Which biaxial strain in the (010) plane gives Ge3Pb5O8 (Cm) a band gap of 0.762 eV, within 0.004 eV? We find out by calculation with rev-vdW-DF2 in Quantum ESPRESSO. Runs are available only at -3, -2, -1 and 0 %.

The starting point is 0 %. There the value is 0.791 eV.
The first run used an extreme setting. Its value is too high. Only settings on one side remain. The next run uses -2 %. It gives 0.734 eV.
The last two runs define a straight line. That line hits the target at roughly -1.0 %. The run at -1 %, the nearest setting, gives 0.762 eV.
This falls within the tolerance. No further runs are needed.